Task: find the biaxial strain in the (0001) plane at which Te (P3_121) has a density of 6.88 g/cm³ (tolerance 0.01 g/cm³). Method: PBE+D3(BJ), in GPAW. Given: calculations can be carried out at -2.4, -1.6, -0.8 and 0 % and at no intermediate or further setting.

Run 1 (0 %): 6.67 g/cm³. The value so far is too low. Since stretching a crystal usually lowers its density, the next setting is -1.6 %, on the side this indicates. It gives 6.81 g/cm³. The linear estimate is about -2.40 %, and the nearest setting available is -2.4 %. It gives 6.88 g/cm³. The result lies within the tolerance around the target 6.88 g/cm³. The search stops after three runs.

All runs described above are listed below in the order in which they were made.

| strain (%) | density (g/cm³) |
|---|---|
| 0 | 6.67 |
| -1.6 | 6.81 |
| -2.4 | 6.88 |